Search over share of S replaced by Se for a target volume per atom of Rb2S3N2O3 (Pm)

At which share of S replaced by Se does the volume per atom of Rb2S3N2O3 (Pm) reach 23.286 Å³, within 0.200 Å³? Calculations with PBEsol in VASP answer this. Runs are possible only at 0, 33.3, 66.7 and 100 %.

At 66.7 %, the first calculation gives 23.783 Å³.

The value is above the target. With one point the direction is unknown. A second run at 100 % gives 25.520 Å³.

The direction was wrong, so the next run is at 33.3 %, on the other side. It gives 22.741 Å³.

The results for 33.3 % and 66.7 % lie on either side of 23.286 Å³. These are neighbouring settings. Neither falls within the tolerance. The closer result comes from 66.7 %: 23.783 Å³. A straight line between them would reach 23.286 Å³ near 51 %.